The question is which of 12 crystals that contain indium has a band gap of 0.738 eV, within 0.030 eV. I answer it by calculating the candidates one after another with PBE+D3(BJ) in GPAW 26.7.0 with local orbitals. Here is the mean atomic mass of every candidate, known in advance.

```
candidate          mean atomic mass (u)
Ga7InSe8 (P3m1)                      77
In3Sb3Te8Se (Cm)                    121
In3Sb3Te5Se4 (Cm)                   111
InTe (R3m)                          121
GaInSe2 (Cm)                         86
AlGa2InSe4 (P3m1)                    75
Ga2In2SeS3 (P3m1)                    68
InBiSe3 (R3m)                       112
In2SeS (P-3m1)                       85
InBi2SbTeSe5 (Cm)                   118
InSe (R3m)                           97
AlInSe3 (Cm)                         76
```

For crystals that contain indium, the band gap is mostly smaller where the mean atomic mass is higher, according to earlier results. This guided my choice.

1. First I calculated In3Sb3Te5Se4, and the band gap is 0.000 eV.
2. Since the result is too low, I moved to Ga2In2SeS3, whose mean atomic mass is lower at 68 u. The result is 0.750 eV.

This is the crystal I was looking for, so the search ends after two runs.